**Finding the biaxial strain in the (0001) plane that gives GeSn2Se3 (P-3m1) a target volume per atom**

This search asks at which biaxial strain in the (0001) plane the volume per atom of GeSn2Se3 (P-3m1) reaches 26.351 Å³, within 0.040 Å³. rev-vdW-DF2 calculations in CP2K answer it. Runs exist only at the following settings: -2.25, -1.5, -0.75 and 0 %.

At -2.25 %, the first calculation yields 26.003 Å³.

Because the value is too low and stretching a crystal usually gives it more volume, the search chooses -0.75 % next. That run returns 26.443 Å³.

Since the results at -2.25 % and -0.75 % bracket the target, we run at -1.5 %, which lies in between, and obtain 26.224 Å³.

Between -1.5 % and -0.75 % the result passes the target of 26.351 Å³, but both values stay outside the tolerance and no further setting is available. The best result is 26.443 Å³, at -0.75 %. A straight line through the two results reaches the target at about -1.07 %.